**The biaxial strain in the (110) plane that gives SiC (zinc blende) a chosen minimum direct gap**

The target is a minimum direct gap of 5.26 eV for SiC (zinc blende), within 0.03 eV. The setting to vary is biaxial strain in the (110) plane. Each run uses HSE06@PBE in GPAW. The crystal structures were relaxed beforehand with PBEsol. The settings at which a calculation may be performed are restricted to 0, +1, +2 and +3 %.

The search begins at 0 %. There the value is 5.77 eV. The first run used a setting at one end of the range. Its result was too high. Only settings on one side remain. The next run uses +1 %. It gives 5.61 eV. Draw a straight line through the last two results. It meets the target near +3.2 %. The closest setting is +3 %, which gives 5.27 eV. The value is close enough to the target. No further runs are needed.